### Screening of crystals of space group P3m1 that contain selenium for a wanted formation energy

To identify which of 9 crystals of space group P3m1 that contain selenium reaches a formation energy of −0.8594 eV/atom, within 0.0300 eV/atom, the candidates are calculated in turn with AM05 in SIESTA.

Each candidate is listed below with its mean atomic mass, known in advance.

```
candidate    mean atomic mass (u)
MgCd3Te2Se2                  96.8
AuSbSe2                     119.2
Cd6Se5S                      91.8
MgZnSe2                      61.9
ZnHgPbSe3                   118.3
Cd4Se3S                      89.8
AgSbSe2                      96.9
CuSbSe2                      85.8
ZnCdPbSe3                   103.7
```

The choice is guided by earlier results for crystals of space group P3m1 that contain selenium, in which those with a higher mean atomic mass mostly have a higher formation energy.

The search starts with ZnHgPbSe3, giving −0.3720 eV/atom.

Too high a value is obtained, so the search moves to a lower mean atomic mass. For MgCd3Te2Se2, with 96.8 u, the result is −0.5841 eV/atom.

As the value is too high, CuSbSe2 is calculated next, its mean atomic mass being lower at 85.8 u. The result is 0.0866 eV/atom.

With CuSbSe2, the search moves away from the target despite the rule of thumb, indicating that the mean atomic mass is not all that counts. Further candidates are considered. As the value is too high, MgZnSe2 is calculated next, its mean atomic mass being lower at 61.9 u. The result is −0.8789 eV/atom.

The crystal sought is thus found after four runs.